The search covers 11 films with (10-10) faces for a density of states near the Fermi level of 1.947 states/eV per atom, within 0.070 states/eV per atom. Each candidate is run separately with LDA in CP2K. Each candidate's mean nearest-neighbour distance, taken from earlier calculations:

```
candidate        crystal structure                     film  mean nearest-neighbour distance (Å)
SiC(10-10)               NiAs type                    4.9 Å                                1.943
CdNiSn2(10-10)                   –   7 Å, Sn at the surface                                2.567
ZrN(10-10)               NiAs type                    5.5 Å                                2.174
La2Y(10-10)                      –   10 Å, Y at the surface                                3.485
Zr(10-10)                      hcp                   11.0 Å                                3.072
Zn(10-10)                        –  12 Å, Zn at the surface                                2.611
CdNiGeSn(10-10)                  –   7 Å, Ge at the surface                                2.472
NiTe2(10-10)             CdI2 type                   10.0 Å                                2.505
CoSn(10-10)                 P6/mmm                    6.0 Å                                2.486
Y(10-10)                       hcp                    9.3 Å                                3.368
NiSb(10-10)              NiAs type                   13.6 Å                                2.506
```

Since a larger mean nearest-neighbour distance has mostly meant a higher density of states near the Fermi level for films with (10-10) faces in earlier results, the next candidate is picked by its mean nearest-neighbour distance.

Starting with CoSn(10-10), the calculated density of states near the Fermi level is 1.045 states/eV per atom. The result is too low. Next comes Zr(10-10), whose mean nearest-neighbour distance is larger (3.072 Å). It gives 1.382 states/eV per atom. Since the result falls short of the target, the next candidate is chosen with a larger mean nearest-neighbour distance. This is La2Y(10-10), with a mean nearest-neighbour distance of 3.485 Å, and its calculation yields 2.038 states/eV per atom. Linear estimate: a mean nearest-neighbour distance of about 3.428 Å. Nearest remaining candidate Y(10-10) (3.368 Å), result 1.925 states/eV per atom. This is the crystal that was wanted, and the search ends.